## Thickness of a film with (11-20) faces needed to reach a target band gap in Cd2TeSe (R3m)

The task is to find the thickness of a film with (11-20) faces at which Cd2TeSe (R3m) has a band gap of 1.32 eV, to within 0.04 eV. The calculations use PBEsol in VASP. The runs were limited to 4.5, 6.7, 8.9 and 11.1 Å, and any answer has to be chosen from among these settings.

A first calculation at 11.1 Å yields 1.15 eV. Run one used an extreme setting and fell short of the target. With only one direction left to try, 8.9 Å came next and gave 1.32 eV. The value is within the tolerance, which completes the search after two runs.